### Finding the pressure that gives NaYAg5Ir5 (Cmm2) the wanted lattice parameter b

We look for the pressure that gives NaYAg5Ir5 (Cmm2) a lattice parameter b of 9.099 Å, within 0.010 Å, using PBEsol calculations in the unnamed plane-wave code. Keep in mind that calculations are possible at 0, 3, 6, 9 and 12 GPa only.

We start at 3 GPa and obtain 9.278 Å. So far the result is too high, and it is known that pressure usually shortens the lattice parameters. The search therefore continues with 9 GPa and obtains 9.156 Å. Next, a linear estimate from the last two runs gives about 11.8 GPa, so the run is made at 12 GPa. It gives 9.101 Å. Since this is within the tolerance, no further runs are needed. In total the search took three runs.